We want to find the share of Nb replaced by Ta at which Nb4CN (P2_1/m) has a transverse speed of sound of 2.648 km/s, give or take 0.030 km/s. To get there, we run PET-OMat-S in UPET 0.3.1. We can only run it at 12.5, 62.5, 87.5 and 100 %, so those are the settings to pick from.

The first run, at 87.5 %, gives 2.717 km/s. That's too high, and from one run we can't tell which way to go, so we try 62.5 %. It gives 2.849 km/s. The last change went the wrong way. On the other side, at 100 %, we get 2.640 km/s. So we're within the tolerance, and that ends the search.